Which of 10 films with (110) faces has an electron affinity of 1.881 eV, within 0.100 eV? Calculations in GPAW with PBE0@PBE answer this, one candidate after another. All structures had already been relaxed with PBEsol. This is a different method from the one used for the values.

The table below gives the band gap for each candidate. These values come from earlier calculations.

| candidate | crystal structure | film | band gap (eV) |
|---|---|---|---|
| AgI(110) | rock salt | 12.7 Å | 2.587 |
| InN(110) | – | 11 Å, In at the surface | 1.412 |
| SiCO4(110) | C222_1 | 4.4 Å | 9.081 |
| NaC(110) | I4_1/acd | 7.1 Å | 5.322 |
| MgCdSe2(110) | I-42d | 17.0 Å | 3.391 |
| Ba2AgSb(110) | Heusler | 11.6 Å | 1.010 |
| AlP(110) | zinc blende | 5.8 Å | 1.711 |
| GaN(110) | zinc blende | 4.8 Å | 3.147 |
| CdF2(110) | fluorite | 21.0 Å | 5.760 |
| MgWO4(110) | I4_1/amd | 9.5 Å | 6.357 |

Among films with (110) faces, a larger band gap mostly goes with a smaller electron affinity. Earlier results show this. We use it to choose the next candidate.

The first crystal tried is AgI(110). The result is 3.726 eV.

The value lies above the target. So the next candidate should have a larger band gap. We take CdF2(110), whose band gap is 5.760 eV. The result is 3.682 eV.

The value is too high. We therefore choose a crystal with a larger band gap. That crystal is SiCO4(110), with 9.081 eV. It gives 1.293 eV.

The result is too low. The search moves to a smaller band gap. The next candidate is MgWO4(110), at 6.357 eV. It yields 2.479 eV.

The guiding rule and the results so far point to a band gap between 6.357 eV and 9.081 eV. Among the untried candidates, none falls in this interval. The search therefore ends here. Of all the results, SiCO4(110)'s value of 1.293 eV came closest.